## Selecting from crystals that contain gallium by mean nearest-neighbour distance

The question is which of 12 crystals that contain gallium has a mean nearest-neighbour distance of 2.0401 Å within 0.0200 Å. To answer it, we calculate the mean nearest-neighbour distance with PBE in ABINIT, taking the candidates one by one. We already know the mean atomic mass of all the candidates, and it is given in the following table.

```
candidate         mean atomic mass (u)
AlGaSbN (Pmm2)                   58.12
Al3GaO6 (R3)                     24.67
GaSb (Pmmn)                      95.74
GaP (wurtzite)                   50.35
Ga4Sb3As (Cm)                    89.89
AlGaPN (P3m1)                    35.42
Ga2InAsP2 (Imm2)                 65.19
ScGaN2 (P3m1)                    35.67
Cs2Ga2SO3 (R-3m)                 60.67
Ga4Sb2AsP (Pm)                   78.54
GaAlP2 (R3m)                     39.66
AlGa5P6 (P3m1)                   46.79
```

Our choice is guided by earlier results for crystals that contain gallium, in which a higher mean atomic mass mostly went along with a larger mean nearest-neighbour distance.

For the first candidate, AlGa5P6, the mean nearest-neighbour distance comes to 2.3828 Å. This is too high, so a crystal with a lower mean atomic mass is chosen next: AlGaPN, with a mean atomic mass of 35.42 u. It gives 2.0510 Å. Since this is within the tolerance of the target, this crystal is the one we were looking for.